This section follows a search for the biaxial strain in the (100) plane that brings the electronic permittivity of BC2N (Pmm2) to 5.751, with a tolerance of 0.010, based on PBE runs in VASP. Runs are available at -2.25, -1.5, -0.75 and 0 % and at no other settings, which means the setting in question can only be one of these.

The initial run is made at 0 % and gives 5.772. With the first run placed at an extreme setting and its result too high, the remaining choices all lay on one side of it. The search therefore continued with -0.75 %, and the result there was 5.721. The settings -0.75 % and 0 % sit next to each other and their results enclose 5.751, but both fall outside the tolerance. Of the two, 0 % comes closest, at 5.772. A straight line drawn between the results meets the target at roughly -0.31 %.